I want the biaxial strain in the (001) plane that brings the density of PrCdAu2 (Heusler) to 12.45 g/cm³, within 0.01 g/cm³, and I find it through PBEsol calculations in VASP. The workflow only runs at a fixed set of settings, so I can choose among 0, +0.75, +1.5 and +2.25 % and no other values.

I start at 0 %, which gives 12.63 g/cm³. The value so far is too high. Since stretching a crystal usually lowers its density, I moved to +1.5 %, which gave 12.51 g/cm³. A linear estimate from the last two runs puts the target near +2.25 %, so I run at +2.25 %, the closest setting available. It gives 12.45 g/cm³. The search is complete after three runs, as the result falls within the tolerance.